## Screening crystals that contain tantalum by phonon-limited resistivity at 300 K

Which of 11 crystals that contain tantalum has a phonon-limited resistivity at 300 K of 52 μΩ cm, within 2 μΩ cm? This is found by calculations with PBEsol in the unnamed plane-wave code, one candidate at a time.

The Fermi velocity of each candidate is known from earlier calculations. The values are listed below.

| candidate | mean Fermi velocity (×10⁵ m/s) |
|---|---|
| TaSiC2 (P3m1) | 3.4 |
| TaCuIr2 (P4/mmm) | 5.6 |
| ZrTaCN (R3m) | 7.6 |
| TaIr3 (Cu3Au type) | 6.1 |
| TaW2Mo (P4/mmm) | 7.9 |
| MgTaPt2 (P4/mmm) | 6.5 |
| TiTaGe2 (P4/mmm) | 4.1 |
| TiTaB2 (P4/mmm) | 7.1 |
| Ta2Ru (I4/mmm) | 3.9 |
| Ta2AlC (R3m) | 5.6 |
| TiTaRe2 (P4mm) | 5.5 |

Earlier results are available for crystals that contain tantalum. They show that those with a higher Fermi velocity mostly have a lower phonon-limited resistivity at 300 K, and the candidates are chosen accordingly. First, TiTaB2 is calculated. The result is 6 μΩ cm. The value is too low. The next candidate, Ta2Ru, has a lower Fermi velocity (3.9 ×10⁵ m/s). For it, 51 μΩ cm is obtained. This crystal is accordingly the one looked for, and no further crystals are examined.